# Choosing the biaxial strain in the (001) plane for a set density in CrFeNi2 (Pmmm)

The question is which biaxial strain in the (001) plane brings the density of CrFeNi2 (Pmmm) to 8.43 g/cm³ within 0.02 g/cm³. It is answered by runs with PBE in Quantum ESPRESSO 7.5. The available settings are limited to -1.6, -0.8, 0, +0.8 and +1.6 %.

The search begins at +1.6 %, which gives 8.04 g/cm³. So far the value is too low. It is known that stretching a crystal usually lowers its density. This points to +0.8 % as the next setting. The result is 8.14 g/cm³. A straight line through the last two runs reaches the target near -1.52 %. The nearest available setting is -1.6 %, which gives 8.43 g/cm³. This is within the tolerance of the target. The search ends with three runs in total.